A screen of crystals of three elements for a target mean nearest-neighbour distance

We searched 8 crystals of three elements for a mean nearest-neighbour distance of 2.35 Å (within 0.03 Å). The mean nearest-neighbour distance of each candidate was computed in turn with r2SCAN+SOC in the unnamed plane-wave code.

We start from the mean atomic mass, known in advance for all candidates:

| candidate | structure | mean atomic mass (u) |
|---|---|---|
| TlAgSe | Pnma | 130.41 |
| AlRu2W | Heusler | 103.24 |
| HfTaC2 | R-3m | 95.87 |
| Ti2AlCu | P3m1 | 46.57 |
| InBN2 | R3m | 38.41 |
| ZrMoN2 | P-6m2 | 53.80 |
| Ti3WC4 | I4/mmm | 46.94 |
| Cs2SnBr6 | Fm-3m | 95.99 |

For crystals of three elements, earlier results indicate that the mean nearest-neighbour distance is mostly larger where the mean atomic mass is higher. We rely on this when choosing candidates.

The search starts with Cs2SnBr6, which gives 2.91 Å.

To bring the result down, we pick a crystal with a lower mean atomic mass, namely Ti3WC4 (46.94 u), and obtain 2.16 Å.

Drawing a straight line through the last two points, we expect the target at a mean atomic mass of roughly 59.37 u. ZrMoN2, at 53.80 u, is the nearest of those remaining and gives 2.19 Å.

The last two results, joined by a straight line, suggest a mean atomic mass of about 90.39 u. Among the remaining crystals, HfTaC2 with 95.87 u is closest. Its result is 2.26 Å.

Our results, together with the rule that guided the search, narrow the mean atomic mass of the wanted crystal to a window from 95.87 u to 95.99 u. No untried candidate lies in that window, so the search ends here after four runs. The closest result was 2.26 Å for HfTaC2.